## Target minimum direct gap for YAl2InN4 (P-42m): search over biaxial strain in the (110) plane

The biaxial strain in the (110) plane is sought at which YAl2InN4 (P-42m) has a minimum direct gap of 1.685 eV, to within 0.007 eV. The minimum direct gap is calculated with PBE using VASP 6.6.1. Calculations are available only at the following settings: 0, +0.5, +1 and +1.5 %.

A first calculation at 0 % gives 1.762 eV. The first run used the extreme setting at one end of the available range, and its value was already too high. Only settings on one side of it could therefore bring the value down, and the next run used +0.5 %, which gave 1.730 eV. A linear estimate based on the last two runs points to about +1.20 %, and the nearest available setting, +1 %, yields 1.699 eV. The last change moved toward the target but fell short, so the next run is at +1.5 %, further in the same direction. It gives 1.666 eV. Neither +1 % nor +1.5 % gives a result within the tolerance of the target value, although the target of 1.685 eV lies between their results and no setting lies between them. The best available result is 1.699 eV, at +1 %. By linear interpolation, the target would be reached near +1.21 %.